Among 9 crystals of space group P4/mmm that contain iron, we look for one with a Fermi velocity of 3.71 ×10⁵ m/s, within 0.06 ×10⁵ m/s. The Fermi velocity is calculated with PBEsol using VASP 6.6.1, for one candidate after another.

Each candidate's mean nearest-neighbour distance has been calculated before, and the values are summarised below.

```
candidate  mean nearest-neighbour distance (Å)
AlFe2Ir                                  2.553
AlFe2Rh                                  2.546
Ti2FeRu                                  2.572
ZnFeO2                                   2.114
Ta2MnFe                                  2.619
AlFe2Co                                  2.436
FeCo2Cu                                  2.470
Zn2CrFe                                  2.540
Mn2FeCo                                  2.411
```

For crystals of space group P4/mmm that contain iron, a larger mean nearest-neighbour distance has mostly gone together with a higher Fermi velocity in earlier results. We use this to decide which candidate to try.

We begin with AlFe2Rh. Its Fermi velocity comes out as 2.79 ×10⁵ m/s. Below the target: a larger mean nearest-neighbour distance is needed, and Ta2MnFe, at 2.619 Å, gives 3.68 ×10⁵ m/s. Since the result lies within the tolerance of the target, this is the crystal we were searching for.